## Tuning the minimum direct gap of WMoO6 (single layer) by biaxial strain in its plane

The minimum direct gap of WMoO6 (single layer) is to reach 2.76 eV, within 0.02 eV, by a suitable choice of biaxial strain in its plane. Calculations with r2SCAN in VASP 6.6.1 find it. A separate method, PBEsol, was used to relax the structures first. Runs are possible only at 0, +0.8, +1.6 and +2.4 %.

We begin at +2.4 % and obtain 3.08 eV. Since the first run sat at the end of the range and came out too high, the search can move in one direction only. Step: +1.6 %, giving 2.98 eV.

The last two runs, joined by a straight line, meet the target at about -0.16 %. At 0 %, the nearest setting, the result is 2.76 eV. Close enough to 2.76 eV, within the tolerance. Done.

The runs are listed below in the order in which they were made.

| strain (%) | minimum direct gap (eV) |
|---|---|
| 2.4 | 3.08 |
| 1.6 | 2.98 |
| 0 | 2.76 |